The aim is the pressure at which Ta2ZnO6 (C2/m) has a change in volume per atom of −9.9 % (tolerance 0.5 %). Runs were done with PBEsol in VASP 6.6.1. Only 5, 10, 15 and 20 GPa can be run, and nothing in between.

The initial calculation at 20 GPa gives −12.8 %.

Too low at the extreme setting means the remaining settings are all on one side. The next run uses 10 GPa and returns −7.0 %.

The last two runs, joined by a straight line, reach the target at roughly 15.0 GPa. At 15 GPa, the nearest possible setting, the result is −10.0 %.

The target was −9.9 %, and this result is within the tolerance, which ends the search.